Target: a maximum zone-centre phonon frequency without LO shift of 395 cm⁻¹ within 20 cm⁻¹. Candidates: 12 crystals that contain indium. Calculations: PBEsol, Quantum ESPRESSO 7.5, one at a time.

The table lists the bulk modulus of each candidate as obtained in earlier calculations.

```
candidate  structure  bulk modulus (GPa)
Li2InNi        F-43m               64.22
YSc2InN4        C2/m              187.59
YSc2InN4      P4/mmm              188.75
YIn        CsCl type               64.09
AlIn2AsP2      I-4m2               68.94
InAlSb2        P-4m2               48.75
Y2ScInN4        C2/m              177.70
Al2InN3         P3m1              173.58
In2BP3          Imm2               85.35
InAgSe2         R-3m               74.69
In2SbAs        P-4m2               48.77
InBN2          P-4m2              219.97
```

Earlier results for crystals that contain indium show that those with a higher bulk modulus mostly have a higher maximum zone-centre phonon frequency without LO shift. This guides the choice among the candidates.

The first candidate is Al2InN3. Its maximum zone-centre phonon frequency without LO shift: 780 cm⁻¹.

Above the target, so the choice moves to a lower bulk modulus. AlIn2AsP2 (68.94 GPa) gives 397 cm⁻¹.

This meets the target of 395 cm⁻¹, so the search ends with this crystal.